For Ca2ZrTiO6 (P4/mmm), which pressure gives a lattice parameter c of 7.86 Å, to within 0.01 Å? Calculations with PBE, run in Quantum ESPRESSO, will tell us. Calculations are possible at 0, 3, 6 and 9 GPa, but not at any setting in between.

Starting at 6 GPa, we obtain 7.91 Å.

The current value is too high, and pressure usually shortens the lattice parameters. This points towards 9 GPa, where the result is 7.87 Å. That is within the tolerance, so the search finishes after two runs.